At what share of Te replaced by Se does WTe2 (single layer) reach a mean nearest-neighbour distance of 2.5698 Å, within 0.0090 Å? Calculations with PBEsol in the unnamed plane-wave code can answer that, as follows. Runs can be set up at 0, 16.7, 66.7, 83.3 and 100 %, but not at any setting other than these.

A first run at 83.3 % comes out at 2.5434 Å.

The value is below the target. With only one point the direction is unknown, so I tried 66.7 % next, which gives 2.5654 Å.

That is within tolerance of the target, so the search stops here.